The question was at which strain along [010] under uniaxial stress the volume per atom of MgSiO3 (C2/c) would be 10.954 Å³, with a tolerance of 0.010 Å³. It was answered by runs with PET-OMAD-S in UPET. The available settings were limited to -2, -1, 0, +1 and +2 %, and no runs were made at other values.

At 0 %, the starting point, the result was 10.853 Å³.

It was known that stretching a crystal usually gives it more volume. As the value was too low, +1 % was chosen next, and it gave 10.905 Å³.

The straight line through the two most recent results crossed the target near +1.9 %. At +2 %, the nearest available setting, the result was 10.958 Å³.

The target of 10.954 Å³ was thereby met within the tolerance, and the search ended after three runs.